Finding the biaxial strain in the (0001) plane that gave SiGeSn2 (P3m1) a set mean nearest-neighbour distance

Goal: a mean nearest-neighbour distance of 2.6731 Å (within 0.0010 Å) for SiGeSn2 (P3m1), to be reached by adjusting the biaxial strain in the (0001) plane. All runs used LAK in VASP. The runs were limited to -0.75, 0, +0.75 and +1.5 %. No other settings were possible.

First run at 0 %: 2.6646 Å. The value so far was too low. Since stretching a crystal usually moves its atoms apart, the next run used +1.5 %, on the side this pointed to, and gave 2.6819 Å.

A linear estimate placed the target at about +0.74 %. The run was made at +0.75 % instead, as the nearest possible setting, and gave 2.6733 Å. The result lay within the tolerance, so the search stopped there.